The aim was to find the biaxial strain in the (001) plane at which the in-plane stress of BaSrZrHfO6 (F-43m) reached -4.037 GPa, within 0.700 GPa. Calculations with PBE in VASP were used to answer this. The workflow allowed runs at -2, -1, +1 and +2 % and at no other settings.

Starting at +2 %, the calculated value was 6.332 GPa. The run left the value too high. As more stretching needs more tensile stress, the setting was moved to -1 %, and the result was -3.739 GPa. This value was accepted as within the tolerance, which ended the search.